The aim is to locate the biaxial strain in the (0001) plane for which the density of ReO3 (P6_322) comes to 8.28 g/cm³ within 0.03 g/cm³, using PBEsol in the unnamed plane-wave code. Only -3, -1.5, 0, +1.5 and +3 % are available as settings for the runs.

The search begins at 0 %, which gives 8.60 g/cm³. Because stretching a crystal usually lowers its density, a result that is too high points toward +1.5 %. Running that setting gives 8.44 g/cm³.

A linear estimate from the last two results points to roughly +3.0 %. Running at +3 %, the nearest setting to that, gives 8.28 g/cm³. This is close enough to 8.28 g/cm³: +3 % gives 8.28 g/cm³, found in three runs.

To keep track of everything, I have put all the runs in one table, in the order they were done.

| strain (%) | density (g/cm³) |
|---|---|
| 0 | 8.60 |
| 1.5 | 8.44 |
| 3 | 8.28 |